The task is to find, among 14 films with (11-20) faces, one whose surface energy equals 1.4 J/m² within 0.1 J/m². Each candidate is calculated in turn with VASP at the LDA level.

The mean nearest-neighbour distance of each candidate is known from earlier calculations and is listed in the following table.

| candidate | crystal structure | film | mean nearest-neighbour distance (Å) |
|---|---|---|---|
| TiS(11-20) | WC type | 6.4 Å | 2.376 |
| La2NiSi3(11-20) | P-6m2 | 6.0 Å | 2.523 |
| PtBi(11-20) | NiAs type | 6.5 Å | 2.750 |
| ScAlN2(11-20) | P-6m2 | 3.5 Å | 1.921 |
| Hf3TiC4(11-20) | R-3m | 6.4 Å | 2.091 |
| GaInSb2(11-20) | P3m1 | 4.4 Å | 2.622 |
| WN(11-20) | WC type | 7.1 Å | 2.112 |
| Pb2SeS(11-20) | R3m | 6.3 Å | 2.676 |
| NbW2CN2(11-20) | P-6m2 | 8.7 Å | 2.107 |
| HgZnTe2(11-20) | R3m | 6.6 Å | 2.618 |
| ZnCu(11-20) | R-3m | 3.9 Å | 2.467 |
| ScInO3(11-20) | R3c | 5.4 Å | 2.025 |
| MoN(11-20) | P6_3/mmc | 5.6 Å | 2.058 |
| Hg2TeSe(11-20) | P3m1 | 6.6 Å | 2.631 |

Among films with (11-20) faces, those with a larger mean nearest-neighbour distance have mostly been found to have a lower surface energy. The choice is guided accordingly. Starting with PtBi(11-20), the result is 0.9 J/m². Since the result is too low, a smaller mean nearest-neighbour distance is required. The candidate GaInSb2(11-20) (2.622 Å) gives 0.5 J/m². Contrary to the rule of thumb, the result for GaInSb2(11-20) moved away from the target. The mean nearest-neighbour distance is therefore not a sufficient guide, and the search is continued. As the value lies below the target, TiS(11-20) is selected, having a smaller mean nearest-neighbour distance of 2.376 Å. It gives 2.1 J/m². A straight line through the last two results puts the target at a mean nearest-neighbour distance of about 2.484 Å. Of the remaining candidates, ZnCu(11-20) comes nearest (2.467 Å) and gives 1.7 J/m². By a straight line through the last two points, the target lies near a mean nearest-neighbour distance of 2.535 Å. La2NiSi3(11-20), with 2.523 Å, comes closest and gives 1.4 J/m². The target, 1.4 J/m², is met by this crystal, which is therefore the one sought.